### A crystal with a wanted band gap among crystals that contain phosphorus

Problem: which of 11 crystals that contain phosphorus has a band gap of 0.259 eV, within 0.060 eV? The band gap is calculated for one candidate at a time with r2SCAN in VASP. Before these calculations, all structures were relaxed with a different method, PBEsol. The mean atomic mass of each candidate is already known and listed below.

| candidate | structure | mean atomic mass (u) |
|---|---|---|
| CaZn2AsP | P3m1 | 55.35 |
| Ga3SbP2 | Imm2 | 65.48 |
| Al2In2As3P | Fmm2 | 67.42 |
| GaIn3SbP3 | Pmm2 | 78.61 |
| Ga4As2PN | P-42m | 59.21 |
| Bi2Sb2P3I3 | Cm | 113.51 |
| Al7InSb2As2P4 | Cm | 51.31 |
| Ni3Pt3P2 | P-4m2 | 102.91 |
| Al4GaInP6 | C222 | 39.86 |
| Al3P2N | C222 | 26.15 |
| Ga2In5As6P | R3m | 85.29 |

Among crystals that contain phosphorus, earlier results show that the band gap is mostly smaller where the mean atomic mass is higher. This rule guides the search. A first calculation on Al3P2N returns 0.409 eV. To bring the result down, the search picks a crystal with a higher mean atomic mass: Al4GaInP6 (39.86 u). It gives 1.918 eV. Here the rule of thumb fails: Al4GaInP6 lies further from the target, so more than mean atomic mass matters. The search proceeds. To bring the value down, Ni3Pt3P2 is calculated (mean atomic mass 102.91 u, higher): 0.000 eV. The last two results, joined by a straight line, point to a mean atomic mass of about 94.40 u. Nearest among those left is Ga2In5As6P (85.29 u), which yields 0.206 eV. With this crystal the search ends after four runs.